Among 13 crystals that contain chlorine, I searched for the one whose effective hole mass is 1.098 mₑ, with a tolerance of 0.050 mₑ. I calculated the effective hole mass for each candidate in turn using optB88-vdW in SIESTA 5.4.2. The following table shows the band gap of the candidates, as known from earlier calculations.

| candidate | structure | band gap (eV) |
|---|---|---|
| CaCl2 | fluorite | 5.1 |
| Ca2H2BrCl | P4mm | 4.1 |
| KPbCl3 | cubic perovskite | 2.2 |
| Ag3AuCl4 | P-43m | 0.9 |
| HfNCl | R-3m | 2.1 |
| Ca2ZnCl6 | C2/m | 4.4 |
| ZrGeCl6 | P-31m | 2.5 |
| CsGeI2Cl | Pmm2 | 0.8 |
| PbCl2 | fluorite | 3.4 |
| Li3AgCl4 | Pm-3m | 1.8 |
| SrCl2 | fluorite | 5.3 |
| Na5Br2Cl3 | Immm | 4.4 |
| LiCl | rock salt | 6.4 |

For crystals that contain chlorine, earlier results suggest that the effective hole mass is mostly larger when the band gap is larger. I used this rule to pick candidates. The search started with Li3AgCl4, whose effective hole mass turned out to be 0.603 mₑ. Since the result was below the target, I moved to a larger band gap and tried Ca2H2BrCl (4.1 eV), which gave 0.853 mₑ. A straight line through the last two results puts the target at a band gap of about 6.4 eV. Of the candidates left, LiCl (6.4 eV) comes nearest, and it gave 1.354 mₑ. I drew a straight line through my last two results, which reaches the target at a band gap of roughly 5.2 eV. I therefore chose SrCl2, whose band gap is 5.3 eV, and got 1.054 mₑ. So this is the crystal I was searching for, and I stopped at this point.